The question is which of 8 crystals that contain aluminium has a minimum direct gap of 1.223 eV, within 0.060 eV. We calculate the minimum direct gap one candidate at a time with G0W0@LDA in ABINIT. We did not relax the structures in this step. That had already been done with LDA.

Each candidate's mean atomic mass is known beforehand and is listed here.

| candidate | mean atomic mass (u) |
|---|---|
| Al3AsP2 (P3m1) | 36 |
| Al2AsP (P3m1) | 40 |
| Al2InSb3 (P3m1) | 89 |
| AlAs (wurtzite) | 51 |
| AlGa2P3 (P3m1) | 43 |
| Al2InP3 (P3m1) | 44 |
| Al2InAs3 (P3m1) | 66 |
| AlN (NiAs type) | 20 |

Earlier work on crystals that contain aluminium gives a useful rule of thumb: higher mean atomic mass, mostly smaller minimum direct gap. That is what steers the next pick.

We start with Al2AsP. Its minimum direct gap is 2.536 eV. The result is above target, so a higher mean atomic mass is called for. AlAs has 51 u and comes out at 2.343 eV. Too high. Next is Al2InAs3, whose mean atomic mass is higher at 66 u, and it gives 1.382 eV. That is too high, so we move to a crystal with a higher mean atomic mass: Al2InSb3, at 89 u. It gives 1.181 eV. So this is the one, and the search ends here.